At which biaxial strain in the (0001) plane does the band gap of Ga4Se3S (P3m1) reach 2.053 eV, within 0.030 eV? We answer this with calculations using GLLB-SC in GPAW. Structure relaxation was done separately, with PBE+D3(BJ). Settings in between cannot be run. The allowed settings are -3.6, -2.4, -1.2 and 0 %.

We begin with 0 %. This gives 1.713 eV.

The first run was made at an extreme setting. Its result was too low. That leaves only the settings on one side. The next choice is −2.4 %, which gives 2.259 eV.

The last two runs give a linear estimate of about −1.5 %. The nearest available setting is −1.2 %. There we get 2.066 eV.

The value lies within the tolerance. We stop after three runs.

The following table summarizes each run from the steps above. Rows appear in the order of the calculations.

| strain (%) | band gap (eV) |
|---|---|
| 0 | 1.713 |
| −2.4 | 2.259 |
| −1.2 | 2.066 |